# Screening crystals of space group P-42_1m for a specified transverse speed of sound

The question in this section is which of 13 crystals of space group P-42_1m has a transverse speed of sound of 2.5 km/s, to within 0.1 km/s. The transverse speed of sound was calculated one candidate at a time with MACE-MPA-0 in MACE 0.3.16. The mean nearest-neighbour distance of each candidate is already known from earlier calculations and is listed in the table below.

```
candidate	mean nearest-neighbour distance (Å)
VSnO4	1.9633
MgAs2O6	1.8132
MgBi2O6	2.1162
HfNbO4	2.0545
HfVO4	1.9597
Lu2Si3N4O3	1.7852
TiTaO4	1.9911
HfGeO4	1.9449
MgSb2O6	1.9596
TiVO4	1.9506
TiSiO4	1.8173
La2Si3N4O3	1.8232
TiNbO4	2.0120
```

For crystals of space group P-42_1m, earlier results suggest that a larger mean nearest-neighbour distance usually goes with a lower transverse speed of sound. This trend helped to decide which candidate to try next.

The search started with Lu2Si3N4O3, giving a transverse speed of sound of 3.6 km/s. As this is too high, a crystal with a larger mean nearest-neighbour distance was needed, and HfGeO4, at 1.9449 Å, gives 3.6 km/s. Since the result is too high, I moved to HfNbO4, whose mean nearest-neighbour distance is larger at 2.0545 Å, and this gives 3.1 km/s. The value is above the target, so the next candidate has a larger mean nearest-neighbour distance. This is MgBi2O6 (2.1162 Å), which gives 2.5 km/s. This is within the tolerance, so this crystal is the one that was being looked for.